Calculations with PBEsol (VASP) are used to find the biaxial strain in the (010) plane that brings the density of CrGaF5 (Immm) to 3.75 g/cm³, within 0.01 g/cm³. Calculations are available only at the following settings: 0, +1.5, +3 and +4.5 %.

The first setting, 0 %, yields 4.01 g/cm³. It is known that stretching a crystal usually lowers its density. As the value so far is too high, the search moves to +3 %, which gives 3.84 g/cm³. From a straight line through the last two runs, the target lies at about +4.6 %. The run at +4.5 %, the closest available setting, gives 3.75 g/cm³. This lies within the tolerance, and the search ends.